Target: a maximum zone-centre phonon frequency without LO shift of 301 cm⁻¹, within 20 cm⁻¹. Candidates: 11 crystals that contain calcium. Method: PBE in CP2K 2026.2, one candidate per run. Earlier calculations give the volume per atom of each candidate:

| candidate | structure | volume per atom (Å³) |
|---|---|---|
| Ca2ZrTiO6 | P4mm | 13.738 |
| RbCaInP2 | P-4m2 | 35.389 |
| CaLiGaAs2 | P3m1 | 22.001 |
| Ca2Sc2As2C | P-6m2 | 23.502 |
| RbCaScN2 | P-4m2 | 24.431 |
| Ca2InAg | Amm2 | 29.220 |
| CaGaGeH | P3m1 | 18.204 |
| CaPd2 | cubic Laves | 19.552 |
| BaCaGa4 | Pmmm | 27.114 |
| Ca4Sb2O | I4/mmm | 26.185 |
| CaSi | Cmcm | 23.746 |

For crystals that contain calcium, earlier results link a larger volume per atom to a lower maximum zone-centre phonon frequency without LO shift in most cases. Candidates are chosen with this in mind. The search starts with CaSi, which gives 369 cm⁻¹. Since the value is above the target, the search moves to a larger volume per atom. RbCaScN2, at 24.431 Å³, yields 536 cm⁻¹. RbCaScN2 moved the value away from the target. The volume per atom is therefore not the only factor, and the search continues. Since the value is above the target, the search moves to a larger volume per atom. Ca2InAg, at 29.220 Å³, yields 172 cm⁻¹. Fitting a straight line to the last two points places the target near a volume per atom of 27.523 Å³. BaCaGa4, with 27.114 Å³, is nearest among those left and yields 219 cm⁻¹. Too low. A crystal with a smaller volume per atom is chosen, Ca4Sb2O (26.185 Å³), and gives 316 cm⁻¹. With this result inside the tolerance, the crystal is identified and the search is complete after five runs.